Search among 11 crystals that contain aluminium for a formation energy of −0.774 eV/atom, within 0.040 eV/atom. Each candidate is calculated separately with PBE+D4, using VASP.

The table gives the volume per atom of the candidates, taken from earlier calculations.

```
candidate           volume per atom (Å³)
AlGaIn2S6 (P-6m2)                 20.724
Li2ZnAl (Pmma)                    14.625
AlSb (Pa-3)                       26.354
AlSb (wurtzite)                   29.121
AlSb (zinc blende)                29.130
LiAl (Fd-3m)                      15.534
Li2ZnAl (F-43m)                   14.479
AlSb (NiAs type)                  22.934
AlGaIn2O6 (P-6m2)                 11.388
Al5AuS8 (F-43m)                   18.116
AlGaIn2Se6 (P-6m2)                24.471
```

Among crystals that contain aluminium, a larger volume per atom has mostly gone with a higher formation energy in earlier results. The search uses this as a guide.

The first candidate is AlSb (NiAs type). Its formation energy comes out at 0.029 eV/atom.

Since the value exceeds the target, we move to a smaller volume per atom and take LiAl, whose volume per atom is 15.534 Å³. The result is −0.153 eV/atom.

Too high, so a smaller volume per atom is chosen: AlGaIn2O6, at 11.388 Å³. Result: −2.101 eV/atom.

From the last two results, a straight line places the target near a volume per atom of 14.212 Å³. Nearest among those left: Li2ZnAl (F-43m) (14.479 Å³). Result: −0.205 eV/atom.

After four runs, the search stops here. The rule and the results so far place the volume per atom of the wanted crystal between 11.388 Å³ and 14.479 Å³. No untried candidate has a volume per atom in that range. The closest value came from Li2ZnAl (F-43m), with −0.205 eV/atom.